Which share of Ga replaced by Al puts the volume per atom of Ga6In2As5N3 (Pm) where we want it

To find the share of Ga replaced by Al that brings the volume per atom of Ga6In2As5N3 (Pm) to 18.66 Å³ (within 0.03 Å³), I ran a series of PET-MAD-S 1.6 calculations with UPET 0.3.1. For this one, runs can be done at 0, 33.3, 66.7, 83.3 and 100 % and nowhere in between.

At 0 % the result is 18.93 Å³. Too high on the first try, and that try was already at one end of the range. So the remaining candidates all lie on one side, and the next run uses 33.3 %, giving 18.85 Å³. We moved toward the target but didn't reach it, so I continued to 83.3 %, which gives 18.44 Å³. A linear estimate from the last two runs says about 56 %. So the next run is at 66.7 %, the nearest available, giving 18.66 Å³. So 66.7 % does it, with 18.66 Å³. That took four runs in total.

The table below lists every run from above in the order it was carried out.

\begin{tabular}{lr}
\hline
share replaced (\%) & volume per atom (Å³) \\
\hline
0 & 18.93 \\
33.3 & 18.85 \\
83.3 & 18.44 \\
66.7 & 18.66 \\
\hline
\end{tabular}